Matching a density within crystals that contain sulfur

We search 16 crystals that contain sulfur for a density of 1.6 g/cm³ within 0.3 g/cm³, running PBEsol+D3(BJ) in VASP for one candidate after another.

The mean atomic mass is available for each candidate beforehand:

| candidate | structure | mean atomic mass (u) |
|---|---|---|
| BiS | CsCl type | 120.5 |
| MoS2 | R3m | 53.4 |
| PtS2 | CdI2 type | 86.4 |
| WS | CsCl type | 108.0 |
| CdS | zinc blende | 72.2 |
| CdS | wurtzite | 72.2 |
| SnS | rock salt | 75.4 |
| TlS | rock salt | 118.2 |
| MnS | rock salt | 43.5 |
| TlCu2S2 | I4/mmm | 79.1 |
| PbS | WC type | 119.6 |
| MgS | zinc blende | 28.2 |
| WS2 | P-6m2 | 82.7 |
| CdS | WC type | 72.2 |
| Li2S | antifluorite | 15.3 |
| PbS | Cmcm | 119.6 |

In earlier results for crystals that contain sulfur, the density is mostly higher where the mean atomic mass is higher. The search relies on this within these crystals.

1. Starting with BiS, we obtain a density of 9.4 g/cm³.
2. That is too high, so a crystal with a lower mean atomic mass comes next: MnS, with a mean atomic mass of 43.5 u. It gives 5.0 g/cm³.
3. Since the value is too high, we choose Li2S, whose mean atomic mass is lower at 15.3 u. The result is 1.8 g/cm³.

This crystal meets the target of 1.6 g/cm³ within tolerance, so the search stops.